Search over biaxial strain in its plane for a target mean nearest-neighbour distance in Sn3PbSe2S2 (single layer)

The task for Sn3PbSe2S2 (single layer) is to find the biaxial strain in its plane that brings its mean nearest-neighbour distance to 2.6367 Å, within 0.0004 Å, using PBEsol calculations in GPAW. Of all possible settings, only 0, +1.5, +3 and +4.5 % can be used in a run.

The search starts at 0 %, which gives 2.6422 Å.

With the starting run at the edge of the range and its value too high, all remaining candidates lie on one side. Result for +3 %: 2.6368 Å. That is within tolerance, so the search stops here.